I wanted to find the biaxial strain in the (0001) plane at which Si3Ge3N8 (P-6) has a density of 4.076 g/cm³, give or take 0.010 g/cm³, and used PBE in VASP to get there. I can only run the calculations at 0, +1.2, +2.4 and +3.6 %, so the answer has to come from one of those settings.

At 0 % the first calculation gives 4.236 g/cm³.

So far the value is too high. We know that stretching a crystal usually lowers its density, so the next setting I tried was +2.4 %. It gave 4.075 g/cm³.

That is within the tolerance, so I stopped there.